At which biaxial strain in the (001) plane does the volume per atom of ScBN2 (Cm) come to 9.64 Å³, within 0.02 Å³? We answer this with calculations using CHGNet 0.3.0 in the chgnet package. Runs are possible only at -2, -1, 0, +1 and +2 %, and the search therefore stays within this set.

At +2 %, the first calculation yields 9.94 Å³. The current value is too high. Since stretching a crystal usually gives it more volume, the search moves to 0 %, which gives 9.76 Å³. The last two runs define a line that meets the target at roughly -1.3 %. We take the nearest setting, -1 %, and get 9.65 Å³. This lies within the tolerance, and the search ends after three runs.